# Determination of the pressure at which MgO (rock salt) attains a prescribed volume per atom

Calculations with r2SCAN, performed with the unnamed code, are used to establish at which pressure the volume per atom of MgO (rock salt) comes to 8.827 Å³ within 0.040 Å³. The settings open to calculation are restricted to 0, 5, 10 and 20 GPa.

At 5 GPa, the first run yields 9.030 Å³. Because the current result is too high and pressure lowers the volume per atom, the search proceeds to 20 GPa. The value found there is 8.421 Å³. A straight line drawn through the last two points meets the target at about 10.0 GPa. The next run is carried out at the nearest available setting, 10 GPa, with the result 8.803 Å³. The deviation from the target of 8.827 Å³ is within the tolerance, so the search stops here, after three runs in all.